Searching crystals that contain cadmium for a given elastic constant C12

This part of the data set asks which of 13 crystals that contain cadmium has an elastic constant C12 of 88.9 GPa, within 3.0 GPa. The elastic constant C12 is calculated for one candidate at a time with MACE-MPA-0 in MACE.

The following table collects the formation energy of the candidates, as found in earlier calculations.

```
candidate          formation energy (eV/atom)
Zn6CdO7 (R3m)                           -1.49
LaCd2SbO6 (R-3)                         -1.97
TiCdSO2 (P4/mmm)                        -1.80
Cd3TeSeS (P3m1)                         -0.56
HfCdO3 (R32)                            -2.65
Zn3CdO4 (P4/mmm)                        -1.30
Cd5Te4Se (I-4m2)                        -0.51
Cd4As2Se (P-6m2)                        -0.18
Mg6CdTe5Se2 (R3m)                       -0.92
Zn2CdCu2O5 (R3m)                        -1.01
CdZnS2 (I-42d)                          -0.72
Mg6CdO7 (R-3m)                          -2.57
MnCd (CsCl type)                         0.27
```

Within crystals that contain cadmium, previous results show an opposite trend between the two properties: as the formation energy increases, the elastic constant C12 mostly decreases. The next candidate is chosen with this in mind. The search starts with TiCdSO2, whose elastic constant C12 turns out to be 98.8 GPa. That is above the target. The next candidate therefore has a higher formation energy: Zn6CdO7, at -1.49 eV/atom, which gives 89.6 GPa. It matches the target of 88.9 GPa, so the search ends here.